Which of 10 crystals of space group C2/m that contain oxygen comes to a band gap of 1.13 eV, give or take 0.09 eV? To find out, LDA calculations in VASP 6.6.1 are run for one candidate at a time. Before these calculations, each structure was relaxed with r2SCAN. What is known beforehand is the mean atomic mass of each candidate, as given below.

```
candidate	mean atomic mass (u)
Nb3WO8	49.21
GaInAu2O4	80.31
GaInAg2O4	58.03
Ca4RhIrO8	41.67
Sr2Sb2S3O2	60.77
Ba2LaRuO6	61.06
Y2ScAg3O6	53.53
Na3In2CoO6	37.79
GaInCu2O4	46.95
Na2CO3	17.66
```

For crystals of space group C2/m that contain oxygen, earlier calculations indicate that where the mean atomic mass is higher, the band gap is mostly smaller. This trend steers the search. The crystal GaInAu2O4 comes first, and its band gap turns out to be 0.00 eV. Since the result lies below the target, the next candidate should have a lower mean atomic mass. The crystal Ba2LaRuO6, with 61.06 u, gives 0.00 eV. That is too low, so a crystal with a lower mean atomic mass is chosen next: GaInCu2O4, whose mean atomic mass is 46.95 u. It gives 0.57 eV. A linear estimate through the previous two points places the target at a mean atomic mass near 33.09 u. Of the untried candidates, Na3In2CoO6 with 37.79 u lies closest and comes out at 1.08 eV. This result lies within the tolerance, and the crystal is the one sought.